This entry records a search among 14 crystals that contain tungsten for one with a formation energy of -0.6946 eV/atom, within 0.0300 eV/atom. Candidates are calculated one after another with r2SCAN+rVV10, using VASP 6.6.1.

Earlier calculations give the following mean nearest-neighbour distance for the candidates:

| candidate | structure | mean nearest-neighbour distance (Å) |
|---|---|---|
| TiW3 | P2/m | 2.6907 |
| W4TeS7 | R3m | 2.4343 |
| W2TeSe2S | Pm | 2.5273 |
| RuWSi | half-Heusler | 2.5070 |
| WSeS | R3m | 2.4491 |
| NbWTe3S | P3m1 | 2.6654 |
| W2Se3S | P2_1/m | 2.4669 |
| ZrWSe4 | P3m1 | 2.6179 |
| WTeS | P6_3mc | 2.5260 |
| Nb2WMoSe8 | Imm2 | 2.5645 |
| NbW3 | P2/m | 2.7458 |
| ReWTe4 | P-3m1 | 2.7128 |
| ReW2MoS8 | Pmm2 | 2.3957 |
| Ta2WMoSe8 | Imm2 | 2.5628 |

For crystals that contain tungsten, previous results suggest that the formation energy is mostly higher when the mean nearest-neighbour distance is larger, and the candidates are chosen with this in mind. ReWTe4 is tried first and gives 0.0422 eV/atom. The result exceeds the target, so a crystal with a smaller mean nearest-neighbour distance is needed. W2Se3S, with 2.4669 Å, gives -0.6911 eV/atom. That matches the target of -0.6946 eV/atom, and the search stops after two runs.